## On the choice of share of Hf replaced by Ti for a given lattice parameter a of HfN (rock salt)

The question addressed is which share of Hf replaced by Ti brings the lattice parameter a of HfN (rock salt) to 4.293 Å, within 0.010 Å. Answers are obtained from PET-OMAD-S calculations carried out in UPET. Within this study, a crystal can be evaluated at 0, 25, 50, 75 and 100 % only.

The search begins at 100 %, where the result is 4.203 Å.
The initial calculation was made at an extreme setting and produced a value below the target. This leaves only settings on one side, and the search proceeds to 50 %, for which the result is 4.372 Å.
A linear estimate from the last two runs places the target near 73 %. The closest setting available is 75 %, which yields 4.295 Å.
This agrees with the target of 4.293 Å within the tolerance, and the search ends after three runs.